# Search over strain along [100] under uniaxial stress for the target mean nearest-neighbour distance of Ir2RuWO8 (Cmm2)

Runs with r2SCAN in VASP determine at which strain along [100] under uniaxial stress the mean nearest-neighbour distance of Ir2RuWO8 (Cmm2) equals 1.958 Å, within 0.001 Å. We can run calculations only at 0, +1, +2 and +3 %.

We start at 0 % and obtain 1.952 Å.

The value so far is too low. Since stretching a crystal usually moves its atoms apart, the search moves to +2 %, which gives 1.958 Å. The target of 1.958 Å is met within the tolerance, so no further run is needed.